The task in this exercise is to find the biaxial strain in the (0001) plane that brings the density of Zr2Hf3C2N3 (R3m) to 11.055 g/cm³, to within 0.020 g/cm³, using PET-OMAD-S as implemented in UPET 0.3.1. Calculations are available only at the following settings: -1.6, -0.8, 0, +0.8 and +1.6 %.

To start, we try 0 %, which gives 10.938 g/cm³. Physics tells us that stretching a crystal usually lowers its density. With the current value too low, the search moves to -1.6 %, which gives 11.153 g/cm³.

Next, a straight line through the two latest points suggests about -0.87 %. The nearest available choice, -0.8 %, yields 11.045 g/cm³. That value lies close enough to the target of 11.055 g/cm³, and the search stops after three runs.